### Searching among crystals of space group Amm2 for a given maximum zone-centre phonon frequency without LO shift

The task was to find which of 9 crystals of space group Amm2 had a maximum zone-centre phonon frequency without LO shift of 740.02 cm⁻¹, within 20.00 cm⁻¹. The maximum zone-centre phonon frequency without LO shift was calculated with SevenNet-l3i5+D3(BJ) in SevenNet for one candidate at a time. Earlier calculations had given the bulk modulus for each candidate, as shown in the following table.

| candidate | bulk modulus (GPa) |
|---|---|
| Sr2ZrTiO6 | 134.4 |
| ScVPb2O6 | 84.8 |
| AlGaB2N4 | 257.2 |
| Al4SbAs2P | 64.3 |
| Ba3HfTi2O9 | 128.1 |
| SrTi2PbO6 | 115.2 |
| In4SbAs2P | 49.5 |
| ScTaPb2O6 | 113.6 |
| Ga4SbAs2P | 65.0 |

For crystals of space group Amm2, earlier results had shown that a higher bulk modulus mostly went with a higher maximum zone-centre phonon frequency without LO shift. The next candidate was chosen with this in mind.

The first candidate was Al4SbAs2P, with a calculated maximum zone-centre phonon frequency without LO shift of 383.31 cm⁻¹. The value was too low. The next candidate therefore had a higher bulk modulus: Sr2ZrTiO6, with 134.4 GPa, which gave 758.86 cm⁻¹. The result was within the tolerance, so this crystal was the one looked for.